Finding a crystal with a chosen formation energy among crystals that contain aluminium

A formation energy of −0.214 eV/atom, to within 0.030 eV/atom, is sought among 10 crystals that contain aluminium. Each candidate in turn is calculated with PBEsol in the unnamed code. Known values of mean atomic mass for the candidates are as follows.

```
candidate   structure  mean atomic mass (u)
Al3NiCuIr        Cmcm                    66
AlAuAsBr           Cc                    95
Al3Ni2Cu3        P4mm                    49
La6MgAl        P4/mmm                   111
AlIn               Pm                    71
Hf2Al3C4     P6_3/mmc                    54
Al5InAsN5        P3m1                    33
Al2SiO5          Cmcm                    20
La2Al3Sn         Pmm2                    80
Al3Ga2InP6       P31m                    43
```

For crystals that contain aluminium, previous results indicate that the mean atomic mass and the formation energy tend to rise together, a higher mean atomic mass mostly accompanying a higher formation energy. The next candidate is chosen with this in mind. The search starts with Al3Ga2InP6, which gives −0.451 eV/atom. That falls short, so the next candidate is Al3Ni2Cu3, with a higher mean atomic mass of 49 u. The calculation gives −0.225 eV/atom. The search therefore ends here, after two runs, with this crystal as the answer.